Which value of the pressure brings Nb2MoO8 (Cmm2) to the wanted density

My goal was a density of 4.61 g/cm³ for Nb2MoO8 (Cmm2), within 0.01 g/cm³, by adjusting the pressure. I did the calculations in VASP at the r2SCAN level. Any run I do has to be at one of 0, 2.5, 5 and 7.5 GPa, as no other settings are possible.

At 0 GPa, the first result was 4.42 g/cm³. The value so far was too low. Since pressure raises the density, I knew which side to go to, and the next run at 2.5 GPa gave 4.49 g/cm³. Following a straight line through the last two results, I expected the target near 6.8 GPa. So I tried 7.5 GPa, the nearest setting, and got 4.61 g/cm³. This is close enough to 4.61 g/cm³, and the search ended with that run.